### Determination of the strain along [100] under uniaxial stress at which AlGa2N3 (Cm) attains a specified mean nearest-neighbour distance

The aim is a mean nearest-neighbour distance of 1.9211 Å (tolerance 0.0006 Å) for AlGa2N3 (Cm), to be reached by adjusting the strain along [100] under uniaxial stress. All runs are carried out with UPET 0.3.1 at the PET-MAD-S 1.6 level. Only the settings -1.5, 0, +1.5 and +3 % can be used for runs.

Starting at 0 %, the calculation yields 1.9143 Å. So far the value is too low. It is known that stretching a crystal usually moves its atoms apart, and the search is therefore moved to +3 %, where 1.9212 Å results. With this result inside the tolerance, the search is complete after two runs. From interpolation between the runs, about +2.96 % is estimated for exactly 1.9211 Å.